## Finding a target mean nearest-neighbour distance among crystals of space group P3m1

Task: which of 13 crystals of space group P3m1 has a mean nearest-neighbour distance of 2.06 Å, within 0.03 Å? We calculate the mean nearest-neighbour distance with MACE-MPA-0 in MACE, one candidate at a time.

For every candidate, the mean atomic mass is known in advance. Here it is.

```
candidate,mean atomic mass (u)
SrMgCuBi2,119
SrCdSnH2,64
Si3Sn2C3,45
Cu5AuI6,106
Al3CuPt4,116
Si3SnO8,28
Al2GaCu2,50
Co3Ni4Si4,48
CrMoCN,43
Y3Sc2AlN6,39
La3LuO6,69
TaSi3C4,39
ZrTiMoN3,46
```

Which candidate comes next? For crystals of space group P3m1, earlier results help. A higher mean atomic mass there mostly means a larger mean nearest-neighbour distance.

For TaSi3C4, the first candidate, the mean nearest-neighbour distance is 1.94 Å.

The value is below the target. So the next crystal should have a higher mean atomic mass. Al2GaCu2 has 50 u, and it gives 2.47 Å.

The result is too high, so we go to a lower mean atomic mass. The next candidate is CrMoCN (mean atomic mass 43 u). We get 2.08 Å.

This matches the target of 2.06 Å. The search ends here.